Runs at different values of the thickness of a film with (100) faces were performed with PBEsol in the unnamed plane-wave code in order to bring the maximum atomic spin moment of Ti3Cr2N5 (C2/m) to 1.647 μB, within 0.030 μB. Runs are possible at 4.3, 8.5, 12.8 and 17 Å only, and no other settings were considered.

The initial run is performed at 4.3 Å and gives 0.811 μB. Since the value at the extreme setting used first was too low, the search was continued on the only remaining side, with 12.8 Å. A value of 1.730 μB was obtained. The target lies between the results at 4.3 Å and 12.8 Å, so the next calculation is carried out at 8.5 Å, giving 1.663 μB. Since the deviation from 1.647 μB is within the tolerance, this setting was accepted and the search was terminated after three runs.